This workflow looks for the strain along [100] under uniaxial stress that brings the volume per atom of SrFePt (Imma) to 19.66 Å³, with a tolerance of 0.01 Å³. The calculations use PET-OMat-S in UPET. No run can be made at settings other than -2.4, -1.2, 0, +1.2 and +2.4 %.

Starting at +1.2 %, the calculation returns 19.59 Å³. The next setting follows from the fact that stretching a crystal usually gives it more volume. Since the value so far is too low, the run is made at +2.4 %, and the result is 19.66 Å³. This result is within the tolerance, so the search ends here.